### Finding the pressure at which Ti4CN3 (Pm-3m) reaches the wanted density

The question was what pressure brings the density of Ti4CN3 (Pm-3m) to 5.30 g/cm³, give or take 0.01 g/cm³. I searched for the answer with PET-MAD-S 1.6 in UPET. I can't choose the setting freely. The runs can be done at 0, 2.5, 5, 7.5 and 10 GPa and at no other values.

My first run, at 0 GPa, gave 5.25 g/cm³. The value so far was too low. Since pressure raises the density, I knew which side to go to, and the next run at 5 GPa gave 5.35 g/cm³.

A linear estimate from the two latest runs gives about 2.5 GPa. The nearest available setting is 2.5 GPa, and there the result was 5.30 g/cm³. That falls within the tolerance, so I did not need further runs. It took three runs in all.